A target elastic constant C33 among crystals that contain magnesium

We look among 16 crystals that contain magnesium for one whose elastic constant C33 is 100.87 GPa, to within 10.00 GPa. Each candidate is calculated separately with r2SCAN in the unnamed plane-wave code.

Here is the formation energy of each candidate, known from earlier calculations:

| candidate | structure | formation energy (eV/atom) |
|---|---|---|
| MgHfN2 | P3m1 | −1.5705 |
| Mg5ZnS6 | P4/mmm | −1.5227 |
| Mg2AsH | P4/mmm | −0.4961 |
| MgZnSe2 | P3m1 | −1.1379 |
| MgZrN2 | P3m1 | −1.5164 |
| MgInAsSe | R3m | −0.8699 |
| MgSc2HfO6 | R3 | −3.6224 |
| MgZnSn2O6 | R3 | −2.0160 |
| MgSn2As2 | R-3m | −0.2666 |
| LaMg7 | P4/mmm | −0.0382 |
| MgHgS2 | P4/mmm | −0.8348 |
| Mg5ZnO6 | P4/mmm | −2.7327 |
| Mg5ZnSe6 | P4/mmm | −1.2992 |
| Mg3Bi2 | P-3m1 | −0.3137 |
| MgGaInSe4 | R3m | −0.8269 |
| Na4Mg2CS2 | P4/mmm | −0.2755 |

The choice is guided by earlier results for crystals that contain magnesium, in which a higher formation energy mostly meant a lower elastic constant C33.

MgInAsSe first. Its elastic constant C33 is 89.12 GPa. The result is below the target, so we move to a lower formation energy. Mg5ZnSe6 has −1.2992 eV/atom and gives 124.58 GPa. Linear estimate from the last two results: a formation energy of about −1.0122 eV/atom. The closest remaining candidate is MgZnSe2 (−1.1379 eV/atom). Result: 100.98 GPa. This crystal meets the condition, and the search ends here.